We looked among 16 crystals that contain silicon for one whose formation energy came to −0.628 eV/atom, within 0.030 eV/atom, calculating one candidate after another with PBEsol in GPAW 26.7.0. Previous calculations supplied the starting point, namely the volume per atom of each candidate, listed here.

\begin{tabular}{lr}
\hline
candidate & volume per atom (Å³) \\
\hline
SiGe3O8 (P1) & 19.4 \\
ZrV2IrSi4 (Pm) & 14.3 \\
Si2Ge7Sn (Imm2) & 23.4 \\
SiGe2 (C2/m) & 21.9 \\
PtSi (Pmma) & 14.3 \\
Si2Ge3Sn (I-4m2) & 23.6 \\
HfNb2Si6 (C222) & 14.9 \\
ScIrSi3 (I4mm) & 16.1 \\
Ta2Si3Ge (C2) & 14.8 \\
Si3Ge2 (C2/m) & 21.2 \\
Si3Ge7 (Imm2) & 22.0 \\
SiGe9 (Imm2) & 22.6 \\
Si4SnC5 (I-4) & 11.3 \\
HfNb2VSi8 (Imm2) & 14.6 \\
W2Mo4Si3C3 (P321) & 12.3 \\
HfTaSiGe (P2\_1/m) & 16.5 \\
\hline
\end{tabular}

Among crystals that contain silicon, a larger volume per atom had mostly gone together with a higher formation energy in earlier results. The search made use of this.

The calculation for Si2Ge7Sn, the first candidate, gave 0.038 eV/atom.

That was too high, so the next candidate had a smaller volume per atom: HfTaSiGe, with 16.5 Å³. It gave −0.541 eV/atom.

According to a linear estimate, the target corresponded to a volume per atom of about 15.5 Å³. The best match left was HfNb2Si6, at 14.9 Å³, giving −0.644 eV/atom.

That was close enough to −0.628 eV/atom, so this crystal was the one the search had been looking for. It took three runs.